The task is to find the pressure at which CdTe (zinc blende) has a density of 6.4 g/cm³. A result within 0.1 g/cm³ counts. We use PBEsol in VASP. Runs are possible at 0, 1.5, 3 and 4.5 GPa, and at no other setting.

We start at 0 GPa. The result is 5.8 g/cm³.

So far the value is too low. Since pressure raises the density, the search moves to 3 GPa. That run gives 6.2 g/cm³.

Fit a straight line to the last two points. The target falls at roughly 4.5 GPa. So we run at 4.5 GPa, the nearest setting. We get 6.4 g/cm³.

The result lies within the tolerance. The search is over after three runs.